## Target density of Li5SbO5 (C2/m): scan in strain along [001] under uniaxial stress

At which strain along [001] under uniaxial stress does Li5SbO5 (C2/m) reach a density of 3.625 g/cm³, within 0.008 g/cm³? This is determined by calculations with PBEsol in VASP. The permitted settings are -3, -1.5, 0, +1.5 and +3 %. No other values can be requested.

The search starts at 0 %, which gives 3.668 g/cm³. Value so far: too high. Physically, stretching a crystal usually lowers its density. The search therefore moves to +3 %, with the result 3.593 g/cm³. Fitting a straight line to the last two results puts the target near +1.7 %. The run at +1.5 %, the closest available setting, gives 3.630 g/cm³. This value meets the target within the tolerance, and the search is finished after three runs.